## Lattice parameter a of MgPdSb (half-Heusler) as a function of share of Pd replaced by Ag

This section describes a search for the share of Pd replaced by Ag that brings the lattice parameter a of MgPdSb (half-Heusler) to 6.3630 Å, within a tolerance of 0.0100 Å. All runs used PBEsol in VASP 6.6.1. Only the settings 0, 25, 50, 75 and 100 % are accessible in these calculations.

A first run at 75 % gives 6.4115 Å.

Because the value is too high and one run gives no direction, we made a second run at 50 %. This yields 6.3621 Å.

This value is close enough to the target of 6.3630 Å, and no further runs are needed.